# Finding a crystal of chosen surface energy among films that contain vanadium

One candidate at a time, the surface energy of 11 films that contain vanadium is calculated with r2SCAN in VASP until one comes to 0.519 J/m² within 0.040 J/m². Below is the mean nearest-neighbour distance of each candidate, taken from earlier calculations.

```
candidate      crystal structure    film  mean nearest-neighbour distance (Å)
Nb2VCN2(110)              I4/mmm   4.3 Å                                 2.10
YVO4(001)                 I4_1/a  11.1 Å                                 1.82
TiVCN(110)                P4/mmm   6.2 Å                                 2.03
MgV2O6(010)                 C2/m   5.2 Å                                 1.72
V2CdO6(010)                 C2/m   3.6 Å                                 1.74
Ti2VN3(001)               I4/mmm  12.5 Å                                 2.04
BiVO4(110)              I4_1/amd  10.3 Å                                 1.81
VO2(100)                P4_2/mnm  11.3 Å                                 1.85
VGe2Sb(11-20)                R3m   5.5 Å                                 2.51
TaVRu2(110)               P4/mmm   8.3 Å                                 2.57
V2O5(010)                   Pmmn  11.6 Å                                 1.70
```

The choice is guided by earlier results for films that contain vanadium: where the mean nearest-neighbour distance is larger, the surface energy is mostly higher too. Candidate one is MgV2O6(010): 0.472 J/m². That is too low. The next candidate has a larger mean nearest-neighbour distance: V2CdO6(010) (1.74 Å), which gives 0.511 J/m². The search ends with this crystal, which meets the target after two runs.